### Screening crystals of space group P4/nmm that contain fluorine for a target maximum zone-centre phonon frequency without LO shift

Sought is the one among 9 crystals of space group P4/nmm that contain fluorine whose maximum zone-centre phonon frequency without LO shift equals 242.2 cm⁻¹ within 2.0 cm⁻¹. Each candidate is calculated in turn with PBEsol using Quantum ESPRESSO 7.5.

For each candidate, earlier calculations provide the volume per atom:

```
candidate  volume per atom (Å³)
BaCdPF                   21.707
BaCuSF                   18.363
BaZnAsF                  20.812
BaCuSeF                  19.745
BaCuTeF                  22.211
CaZnAsF                  16.893
BaCdAsF                  22.733
BaZnSbF                  23.288
PbClF                    19.772
```

In earlier results for crystals of space group P4/nmm that contain fluorine, those with a larger volume per atom were mostly the ones with a lower maximum zone-centre phonon frequency without LO shift. This is used to pick the next candidate.

1. The search begins with BaCuSF, which gives 299.4 cm⁻¹.
2. For BaZnSbF, chosen for its larger volume per atom of 23.288 Å³ after a result that was too high, the calculation gives 242.7 cm⁻¹.

This is the crystal that was looked for, and the search ends here.